The task is to find the pressure at which ScZnAlC2 (P-4m2) has a volume per atom of 12.95 Å³, to within 0.03 Å³. The volume per atom is calculated with PET-OMat-S in UPET. Keep in mind that the crystal can be computed at 0, 1.5, 3, 4.5 and 6 GPa only.

The first run, at 0 GPa, gives 13.57 Å³. It is known that pressure lowers the volume per atom. Since the value so far is too high, this points the search toward 3 GPa, and that setting gives 13.24 Å³. A linear estimate based on the last two runs gives about 5.6 GPa. Running at the nearest setting, 6 GPa, yields 12.94 Å³. The search is therefore complete after three runs, with the result within the tolerance.